Among 9 crystals of space group P6_3mc, we look for one whose minimum direct gap lies within 0.100 eV of 0.405 eV. The calculations use VASP at the r2SCAN level, one candidate at a time. Structural relaxation was carried out separately, using PBE, before the properties were calculated.

For all candidates, the mean atomic mass is available in advance:

```
candidate,mean atomic mass (u)
ZnCd2Te3,112.17
Ba3GaPO7,52.06
HfC,95.25
SiGe6O8,39.46
AlBiO4,49.99
GaIn3N4,58.78
AlSbO4,35.46
Mg2HgS3,57.56
AlGa2Sb3,88.62
```

In earlier results for crystals of space group P6_3mc, crystals whose mean atomic mass is higher mostly have a minimum direct gap that is smaller. This trend steers the search. The search starts with AlBiO4. Its minimum direct gap comes out at 1.120 eV. As the value exceeds the target, a crystal with a higher mean atomic mass is chosen next. This is GaIn3N4, at 58.78 u, and the result is 0.329 eV. That matches the target within the tolerance, and the search stops.